Using PET-OMat-S in UPET, we look for the biaxial strain in the (0001) plane that brings the strain normal to the plane of CaCd2P2 (P-3m1) to -0.736 %, within 0.100 %. The runs can only be made at the following settings: -2, -1, +1 and +2 %.

A first calculation at -2 % yields 1.426 %. We know that a crystal that is stretched in a plane usually gets thinner across it. With the current value too high, this points to +1 % as the next setting, which gives -0.706 %. Since this is close enough to -0.736 %, the search is complete.